The aim is to identify which of 12 crystals that contain indium has a band gap of 0.951 eV, within 0.100 eV. The band gap is calculated for one candidate at a time, using HSEsol in the unnamed code. The crystal structures used in these calculations had previously been relaxed with r2SCAN. The mean atomic mass is already known for each candidate and is listed in the following table.

| candidate | structure | mean atomic mass (u) |
|---|---|---|
| Nb8In | I4/mmm | 95.3 |
| Y2GaInN4 | R-3m | 52.3 |
| LiInSnO4 | Pmc2_1 | 43.5 |
| InAgSe2 | I-42d | 95.2 |
| GaInAu2O4 | C2/m | 80.3 |
| MgIn2O4 | spinel | 45.4 |
| In6SbAsP4 | Cm | 84.1 |
| Sc2InN3 | P4/mmm | 41.1 |
| In5Sb2AsP2 | R3m | 95.4 |
| GaIn3Te4 | I-42m | 115.6 |
| YSc7In4N12 | I4mm | 43.0 |
| GaInAg2O4 | C2/m | 58.0 |

Among crystals that contain indium, a higher mean atomic mass has mostly been found together with a smaller band gap in earlier results, and the search is directed accordingly.

InAgSe2 is taken as the first candidate. The calculated band gap is 0.801 eV. This is too low, so a crystal with a lower mean atomic mass is chosen next: In6SbAsP4, with a mean atomic mass of 84.1 u. It gives 0.646 eV. The result for In6SbAsP4 moved away from the target, contrary to the rule of thumb, which shows that the mean atomic mass is not the only factor. The search continues. Since the result falls short of the target, the next candidate should have a lower mean atomic mass. GaInAu2O4, at 80.3 u, is selected and yields 0.889 eV. This crystal meets the criterion, and no further candidates need to be examined.